**GaIn5Te2Se4 (single layer): finding the biaxial strain in its plane that gives a chosen effective hole mass**

We seek the biaxial strain in its plane at which the effective hole mass of GaIn5Te2Se4 (single layer) comes to 0.225 mₑ, within 0.003 mₑ. Each run is a calculation with revPBE in GPAW. The crystal structures had been relaxed beforehand with a different method, PBEsol. The available runs are limited to -3, -1.5, 0 and +3 %.

At +3 %, the calculation yields 2.353 mₑ. The opening run sat at one end of the range of settings. Its value is too high. This leaves only the settings on one side. The search continues with 0 %, which yields 0.246 mₑ. A further step in the same direction is needed. The run at −1.5 % gives 0.233 mₑ. A linear estimate from the last two runs puts the target near −2.4 %. We run at −3 %, the closest available setting, and obtain 0.225 mₑ. The result falls within the tolerance around the target. The search is complete after four runs.